## Searching crystals of space group Pnnm for a target shear modulus

In this exercise, the shear modulus of 11 crystals of space group Pnnm is calculated one candidate at a time, using PET-MAD-S 1.6 in UPET 0.3.1, until one comes within 5.0 GPa of 155.8 GPa.

From previous calculations we already know the volume per atom of each candidate. These values are collected in the following table.

| candidate | volume per atom (Å³) |
|---|---|
| OsSe2 | 18.58 |
| RuAs2 | 16.92 |
| TiMoN2 | 9.94 |
| NbMoN2 | 10.42 |
| RuBi2 | 24.02 |
| AlS | 22.88 |
| CuAuSn2 | 20.86 |
| FeTe2 | 21.18 |
| CuIrGe2 | 15.78 |
| RuSb2 | 21.56 |
| Mg3Al2S6 | 20.37 |

For crystals of space group Pnnm, previous calculations suggest that as the volume per atom rises, the shear modulus tends to fall. We choose the next candidate on that basis.

1. The first candidate is RuSb2, whose shear modulus comes out at 83.5 GPa.
2. This is too low, so the next candidate should have a smaller volume per atom: CuIrGe2, with 15.78 Å³. It gives 70.8 GPa.
3. Contrary to the rule of thumb, CuIrGe2 takes us further from the target. Clearly the volume per atom does not decide everything, but we carry on. To bring the value up, we pick a crystal with a smaller volume per atom: TiMoN2, at 9.94 Å³. This gives 155.4 GPa.

This crystal meets the requirement, so no further candidates need to be checked.